Out of 10 crystals of two elements, which one comes to a longitudinal speed of sound of 6.61 km/s, within 0.20 km/s? We check the candidates one after another with r2SCAN+rVV10 in VASP. The table below gives the mean atomic mass, which is known for all candidates:

| candidate | structure | mean atomic mass (u) |
|---|---|---|
| ZrNi3 | Cu3Au type | 66.83 |
| NbC | rock salt | 52.46 |
| ScPd3 | Cu3Au type | 91.05 |
| ScGa3 | Cu3Au type | 63.53 |
| FeCo | CsCl type | 57.39 |
| ScN | NiAs type | 29.48 |
| SnC | zinc blende | 65.36 |
| CdPt3 | Cu3Au type | 174.41 |
| HgS | zinc blende | 116.33 |
| TiNi3 | Cu3Au type | 55.99 |

Earlier results for crystals of two elements offer a useful guide: those with a higher mean atomic mass mostly have a lower longitudinal speed of sound. First up is SnC, and its longitudinal speed of sound is 6.24 km/s. That is too low, so the next pick has a lower mean atomic mass: FeCo, at 57.39 u. It gives 6.50 km/s. So this is the crystal we set out to find, and it took two runs to get there.